Sequential HSE06@PBE calculations in GPAW are used to identify, among 13 crystals of space group R-3, a crystal with a minimum direct gap of 7.2 eV within 0.1 eV. The calculations used structures relaxed at the PBEsol level. The candidates and their known mean atomic mass:

| candidate | mean atomic mass (u) |
|---|---|
| ZnPtF6 | 46.81 |
| BaSnO3 | 60.81 |
| Mg6WTeO12 | 32.46 |
| Na2WSnO6 | 44.45 |
| Ga2O3 | 37.49 |
| ZnSiO3 | 28.29 |
| KSbO3 | 41.77 |
| LiSbF6 | 30.34 |
| SrSnO3 | 50.87 |
| CaSnO3 | 41.36 |
| MgSnO3 | 38.20 |
| Al2O3 | 20.39 |
| CaZnC2O6 | 22.55 |

The selection is guided by earlier results for crystals of space group R-3: in these, the minimum direct gap mostly falls as the mean atomic mass rises.

1. Starting with Mg6WTeO12, the minimum direct gap is 5.4 eV.
2. The result is too low. Next is a crystal with a lower mean atomic mass: Al2O3, with 20.39 u. It gives 7.8 eV.
3. From a linear fit to the last two results, the target corresponds to a mean atomic mass near 23.41 u. CaZnC2O6, at 22.55 u, is calculated next: 7.2 eV.

The crystal therefore matches the target of 7.2 eV within tolerance, after three runs.